Looking through films that contain iron for a set value of net spin moment per atom

We have 12 films that contain iron and want the one whose net spin moment per atom is 1.64 μB, give or take 0.06 μB. Using PBEsol in VASP, we compute the net spin moment per atom candidate by candidate. Here is the density of states near the Fermi level for each candidate, taken from earlier calculations.

```
candidate         crystal structure                    film  DOS within 0.2 eV of the Fermi level (states/eV per atom)
Fe3Pt3Ge2(111)                    –  8 Å, Pt at the surface                                                      0.672
FeBi2(101)                   I4/mcm                   6.5 Å                                                      1.028
FePd(110)                    P4/mmm                   9.4 Å                                                      0.884
MnFe2Co(110)                 P4/mmm                   3.9 Å                                                      1.407
LaFe2BiP(101)                     –  7 Å, Bi at the surface                                                      0.663
Fe3Ge(111)               Cu3Au type                   4.2 Å                                                      1.113
FePt(101)                    P4/mmm                   8.7 Å                                                      0.927
TlFeNiS2(100)                 I-4m2                   5.5 Å                                                      0.531
LiFe6Ge4(0001)                 R-3m                  12.7 Å                                                      0.750
Fe2Ni2AsP(11-20)               R-3m                   3.7 Å                                                      0.625
NbFeO4(100)                    Cmmm                   6.5 Å                                                      0.489
MnFeNi(110)                    I4mm                   5.2 Å                                                      1.175
```

Among films that contain iron, a higher density of states near the Fermi level mostly goes with a larger net spin moment per atom, according to earlier results. That helps us pick the next candidate.

1. The first candidate, MnFeNi(110), comes out at 2.31 μB.
2. Above the target, so we choose FePt(101), whose density of states near the Fermi level of 0.927 states/eV per atom is lower, and obtain 1.66 μB.

This crystal meets the target, and we stop after two runs.